We want the biaxial strain in the (001) plane at which the electronic permittivity of KTaO3 (cubic perovskite) reaches 5.384, within 0.006, and we find it with PBE calculations in Quantum ESPRESSO 7.5. The geometry comes from another method: we relax each crystal structure with PBEsol before computing anything else. The settings we can actually compute are -1.6, -0.8, 0, +0.8 and +1.6 %, and that is the full list.

At 0 %, our first calculation gives 5.357. That lands below the target. To see which way to go, we run a second time at -0.8 % and get 5.330. The linear estimate from the last two runs puts the target at about +0.80 %. So we go to +0.8 %, the nearest setting we have, which gives 5.386. Close enough: the result sits within the tolerance, so the search ends here.

The table below lists every run from above, in the order we ran them.

```
strain (%)  electronic relative permittivity
0                                      5.357
-0.8                                   5.330
0.8                                    5.386
```